For Al2Ga2SbAs3 (Amm2), the mean nearest-neighbour distance depends on the strain along [010] under uniaxial stress. Using BLYP+D3(BJ) in SIESTA, we search for the strain along [010] under uniaxial stress that gives 2.492 Å, within 0.001 Å. Consider only -0.75, 0, +0.75 and +1.5 %, since runs at any other setting are not possible here.

The run at 0 % returns 2.487 Å.

The current result is too low. It is known that stretching a crystal usually moves its atoms apart. The search therefore moves to +0.75 %, which gives 2.492 Å. Since this agrees with the target 2.492 Å within the tolerance, the search stops here.